Which of the crystals of three elements reaches a target maximum zone-centre phonon frequency without LO shift

Among 10 crystals of three elements, we look for a crystal whose maximum zone-centre phonon frequency without LO shift equals 122.0 cm⁻¹ within 20.0 cm⁻¹. Each candidate is calculated in turn with PBEsol in VASP.

Earlier calculations report the mean nearest-neighbour distance of all candidates, and the table below summarises these values.

```
candidate  structure  mean nearest-neighbour distance (Å)
Zr4P4C        I4/mmm                               2.4399
Rb2AgI3        P-3m1                               3.3332
Ti2AlCu         Pmmm                               2.6048
Zn2NiAu      Heusler                               2.5972
SrPd2Si2      I4/mmm                               2.6235
Al5As4P           Cm                               2.4247
NbCo2Ni       P4/mmm                               2.5284
TaAlO4        I4_1md                               1.9084
AlAu2Sn        P-6m2                               2.7083
HfTiN           Cmmm                               2.1183
```

In earlier results for crystals of three elements, the maximum zone-centre phonon frequency without LO shift is mostly lower where the mean nearest-neighbour distance is larger. This guides which candidate we examine next. Starting with AlAu2Sn, we find a maximum zone-centre phonon frequency without LO shift of 204.7 cm⁻¹. To bring the value down, we select Rb2AgI3, whose mean nearest-neighbour distance of 3.3332 Å is larger, and obtain 109.8 cm⁻¹. The result identifies this crystal as the one sought.